Searching crystals that contain zinc for a chosen effective hole mass

Among 14 crystals that contain zinc, we look for one with an effective hole mass of 0.68 mₑ, within 0.04 mₑ. The effective hole mass is calculated with PBEsol using VASP 6.6.1, for one candidate after another. The following table shows the minimum direct gap of the candidates, as found in earlier calculations.

```json
[
  {"candidate": "Mg2ZnTe3 (I-4m2)", "minimum direct gap (eV)": 1.751},
  {"candidate": "ZnCdHgS3 (Imm2)", "minimum direct gap (eV)": 0.597},
  {"candidate": "ZnSiP2 (P-4m2)", "minimum direct gap (eV)": 0.722},
  {"candidate": "MgZn2S3 (I-4m2)", "minimum direct gap (eV)": 2.388},
  {"candidate": "MgZn2Se3 (I-4m2)", "minimum direct gap (eV)": 1.569},
  {"candidate": "ScZn2Al3O8 (R-3m)", "minimum direct gap (eV)": 3.570},
  {"candidate": "ZnS (P3m1)", "minimum direct gap (eV)": 2.106},
  {"candidate": "NaZnHBr2 (Pmmm)", "minimum direct gap (eV)": 2.347},
  {"candidate": "Mg3Zn3Cd2S8 (Cmm2)", "minimum direct gap (eV)": 2.119},
  {"candidate": "CaZnO2 (P-4m2)", "minimum direct gap (eV)": 1.850},
  {"candidate": "MgZn3Se2S2 (P3m1)", "minimum direct gap (eV)": 1.476},
  {"candidate": "Mg3Zn4O7 (Imm2)", "minimum direct gap (eV)": 1.548},
  {"candidate": "Zn7Se2S5 (I-4m2)", "minimum direct gap (eV)": 1.713},
  {"candidate": "TiZnSb2S6 (R3)", "minimum direct gap (eV)": 0.810}
]
```

Among crystals that contain zinc, earlier results show a general pattern: where the minimum direct gap is larger, the effective hole mass is mostly larger as well. This helps guide the search.

The first candidate is Mg2ZnTe3, with an effective hole mass of 0.33 mₑ. That is too low, so the next candidate should have a larger minimum direct gap: ZnS, at 2.106 eV. It gives 0.38 mₑ. As the value falls short of the target, a crystal with a larger minimum direct gap is chosen next. This is MgZn2S3, at 2.388 eV, and the result is 0.45 mₑ. A linear estimate from the two most recent results suggests a minimum direct gap of roughly 3.315 eV. The closest candidate left is ScZn2Al3O8, at 3.570 eV, which yields 1.32 mₑ. After four runs, it is worth taking stock. The rule behind the search, together with the values computed so far, places the wanted minimum direct gap between 2.388 eV and 3.570 eV. None of the candidates left to try has a value in that interval, so the search stops at this point. Of the crystals computed, MgZn2S3 came closest, at 0.45 mₑ.